**Looking through crystals that contain magnesium for a target band gap**

We look for a crystal among 12 crystals that contain magnesium whose band gap is 2.194 eV, within 0.200 eV. The band gap is calculated with rSCAN, using VASP 6.6.1, for one candidate after the other. Note the two steps: the structures were relaxed with PBE, and the properties were calculated afterwards with a different method. For every candidate, the mean atomic mass is already known. It is given in the following table.

| candidate | structure | mean atomic mass (u) |
|---|---|---|
| Mg14SiBi | Amm2 | 36 |
| MgPbSeS | R3m | 86 |
| Li2MgSi2O6 | R-3 | 17 |
| MgZnO2 | P3m1 | 30 |
| MgO | P6_3/mmc | 20 |
| MgBeTe4 | P2_1/c | 91 |
| MgHfOs2C4 | P4mm | 79 |
| Mg2Cu3O5 | R3m | 32 |
| MgCd5As4 | P-42m | 89 |
| MgZnSeS | R3m | 50 |
| SrMgTi2O6 | I4mm | 30 |
| MgGeO2 | Cmc2_1 | 32 |

We can narrow the search with a trend seen in earlier results for crystals that contain magnesium: those with a higher mean atomic mass mostly have a smaller band gap.

The search starts with MgHfOs2C4, which gives 0.000 eV. The value lies below the target. We therefore choose a crystal with a lower mean atomic mass, namely Mg14SiBi (36 u), which gives 0.000 eV. Since the result is below the target, we look for a lower mean atomic mass. MgO, at 20 u, gives 3.901 eV. Since the result is above the target, we look for a higher mean atomic mass. Mg2Cu3O5, at 32 u, gives 0.000 eV. That is too low. Moving to a lower mean atomic mass, we take MgZnO2, whose mean atomic mass is 30 u. Its result is 2.038 eV. The search ends here, as this crystal matches what we were looking for.